Out of 10 crystals of space group C2/m we seek one whose density is 5.54 g/cm³ to within 0.20 g/cm³, computing the density for one candidate at a time with LDA in SIESTA 5.4.2. As a guide, the mean atomic mass of each candidate, already known, is listed in the following table.

| candidate | mean atomic mass (u) |
|---|---|
| HfTeSe | 128.4 |
| ScSbTe2Se | 100.2 |
| VPt2Te6 | 134.1 |
| Sc3AlN4 | 27.2 |
| TaW4 | 183.3 |
| Si3CO8 | 18.7 |
| SbAsTe2S | 96.8 |
| ZrTeSe | 99.3 |
| Ti7C2N5 | 30.7 |
| HfV3O8 | 38.3 |

A guide for the search comes from earlier results for crystals of space group C2/m. Within this group, a higher mean atomic mass mostly goes with a higher density.

The first candidate is HfV3O8, with a density of 6.31 g/cm³. The value is too high, so the search turns to a lower mean atomic mass: Ti7C2N5, at 30.7 u, gives 5.46 g/cm³. The result matches the target of 5.54 g/cm³ within the tolerance, and this crystal is the one sought. The search ends after two runs.